**Looking through crystals of space group Amm2 that contain oxygen for a given transverse speed of sound**

Which of these 15 crystals of space group Amm2 that contain oxygen has a transverse speed of sound of 2.482 km/s, within 0.070 km/s? The transverse speed of sound is calculated for one candidate at a time with PBEsol in VASP.

For reference, the table below gives the volume per atom of the candidates, taken from earlier calculations.

```
candidate  volume per atom (Å³)
BaGeO3                     13.9
MgTaVO6                    15.7
HfGeO4                     23.5
ZnSiO3                     13.1
MgTa2O6                    17.1
ScTaPb2O6                  13.6
NaTa2AgO6                  12.3
WMoO6                      14.0
CsRbCu2O4                  20.5
Y3BiSe2O4                  17.4
BaZr2PbO6                  14.6
AlIn3O4                    16.7
VIn2PO8                    12.9
MgZn2CdO4                  13.5
CaZn3O4                    13.6
```

Earlier results for crystals of space group Amm2 that contain oxygen show that those with a larger volume per atom mostly have a lower transverse speed of sound. We use this to choose the next candidate.

The search opens with MgTa2O6, whose transverse speed of sound is 1.816 km/s.

That is too low, so next is a crystal with a smaller volume per atom. This is ScTaPb2O6, at 13.6 Å³, and it gives 2.439 km/s.

That matches 2.482 km/s within the tolerance, so this is our crystal.